**Strain along [100] under uniaxial stress as a means of setting the density of Bi3SbTe6 (Pm)**

At which strain along [100] under uniaxial stress does the density of Bi3SbTe6 (Pm) reach 7.303 g/cm³, within 0.005 g/cm³? This was determined by rev-vdW-DF2 calculations in VASP. Only the following settings can be computed: -2.4, -1.2, 0, +1.2 and +2.4 %.

The search begins at 0 %, where the result is 7.319 g/cm³. So far the value is too high. It is known that stretching a crystal usually lowers its density. The search therefore continues with +2.4 %, and the result is 7.266 g/cm³. The last two runs, joined by a straight line, point to approximately +0.7 %. At +1.2 %, the closest available setting, the value is 7.293 g/cm³. Neither 0 % nor +1.2 %, the two neighbouring settings whose results enclose 7.303 g/cm³, comes within the tolerance. The nearer result belongs to +1.2 % and amounts to 7.293 g/cm³. A linear estimate between the two points gives about +0.7 % for the target.

The table below lists each run described above, in the sequence in which it was performed.

| strain (%) | density (g/cm³) |
|---|---|
| 0 | 7.319 |
| 2.4 | 7.266 |
| 1.2 | 7.293 |